Strain along [010] under uniaxial stress needed to reach a target density for Si7GeSn4 (Cm)

Sought here is the strain along [010] under uniaxial stress that gives Si7GeSn4 (Cm) a density of 4.015 g/cm³ within 0.004 g/cm³. The values come from PET-OMat-S in UPET. Runs are possible only at -2, -1, 0, +1 and +2 %.

The search begins at +2 %, with a result of 4.008 g/cm³. Next is +1 %, chosen because stretching a crystal usually lowers its density and the value so far is too low. It gives 4.028 g/cm³. The search ends without a match. Results for +1 % and +2 %, which are neighbours among the available settings, lie on either side of 4.015 g/cm³, yet both fall outside the tolerance. The nearer one is +2 %, with 4.008 g/cm³. Linear interpolation puts the target at roughly +1.7 %.